Selection among crystals of space group Fm-3m by transverse speed of sound

Calculations with SevenNet-0 in SevenNet 0.13.0, performed for one candidate at a time, were used to find which of 14 crystals of space group Fm-3m has a transverse speed of sound of 2.67 km/s, within 0.09 km/s. Below, the candidates are listed together with their mean nearest-neighbour distance, taken from earlier calculations.

```
candidate  mean nearest-neighbour distance (Å)
CoPt7                                   2.7848
Li3Y                                    3.1329
Li3P                                    2.5783
BaCaSn2O6                               2.2364
Rb2CdHgF6                               2.4532
HfTiIr6                                 2.7754
TiRuPb2O6                               2.1493
Li3As                                   2.6502
TiTaPb2O6                               2.1869
CaTa2O6                                 2.0754
K2NbSbO6                                2.1881
Ca6SnPbO2                               2.6314
Sr2HfTiO6                               2.1586
BaSrZr2O6                               2.2885
```

Guided by earlier results for crystals of space group Fm-3m, candidates were chosen on the basis that a larger mean nearest-neighbour distance mostly goes with a lower transverse speed of sound among them.

Starting with TiTaPb2O6, we obtain a transverse speed of sound of 2.80 km/s. Next, BaCaSn2O6 was chosen for its larger mean nearest-neighbour distance of 2.2364 Å, since the previous value was too high. It yields 3.67 km/s. Against the expected trend, BaCaSn2O6 moved the result further from the target. Since the mean nearest-neighbour distance does not account for everything, we continued. Being too high, the value calls for a larger mean nearest-neighbour distance. For Li3P, with 2.5783 Å, the result is 3.69 km/s. Contrary to expectation, Li3P brought the result further away. Other factors besides the mean nearest-neighbour distance play a role, and the search goes on. With the value above the target, we turned to CoPt7, whose mean nearest-neighbour distance is larger at 2.7848 Å, giving 1.60 km/s. Following the linear estimate of about 2.6791 Å for the mean nearest-neighbour distance, the next candidate was Li3As (2.6502 Å), which yields 2.68 km/s. No other candidates were needed, because this crystal meets the target of 2.67 km/s within the tolerance.